Finding a target change in volume per atom among antimony-doped crystals that contain germanium

A change in volume per atom of 1.6 %, within 0.1 %, is looked for among 10 antimony-doped crystals that contain germanium. Candidates are calculated singly with PBE in VASP.

The distance to the site's neighbours of each candidate, known from earlier calculations, is listed in the table below.

```
candidate	crystal structure	defect	mean distance to neighbours (Å)
GeSn3O8	Immm	Sb-doped, cell of 24 atoms	2.06
GeTe	R3m	Sb-doped, +1.6% biaxial strain in the (0001) plane, cell of 32 atoms	2.98
HfGeSn2O8	Cmm2	Sb-doped, cell of 24 atoms	2.11
Si3Ge2Sn2C3	P3m1	Sb-doped, cell of 30 atoms	2.23
HfGeO4	I4_1/a	Sb-doped, cell of 24 atoms	2.02
SiGe2Pb	Pmm2	Sb-doped, cell of 32 atoms	2.68
Si3Ge	R-3	Sb-doped, cell of 32 atoms	2.66
Si5Ge3C2	R3m	Sb-doped, cell of 30 atoms	2.57
SiGe	Cm	Sb-doped, cell of 36 atoms	2.64
Si3Ge5	P3m1	Sb-doped, cell of 32 atoms	2.66
```

For antimony-doped crystals that contain germanium, earlier results indicate that the change in volume per atom is mostly smaller when the distance to the site's neighbours is larger. This trend was applied when selecting candidates.

The search is started with Sb-doped GeTe. Its change in volume per atom is found to be −1.0 %. The result is below the target. Sb-doped Si3Ge2Sn2C3, whose distance to the site's neighbours is smaller (2.23 Å), is calculated next, and 0.7 % is obtained. Too low a value is found, so the search moves to a smaller distance to the site's neighbours. For Sb-doped HfGeO4, with 2.02 Å, 3.9 % is obtained. Fitting a straight line to the last two results gives a distance to the site's neighbours of about 2.17 Å. So Sb-doped HfGeSn2O8 is next, at 2.11 Å. Its result is 1.4 %. Following a straight line through the last two results, a distance to the site's neighbours of about 2.10 Å should fit. Sb-doped GeSn3O8, with 2.06 Å, is the nearest remaining and gives 1.5 %. This crystal matches the target of 1.6 % within the tolerance and is taken as the result of the search.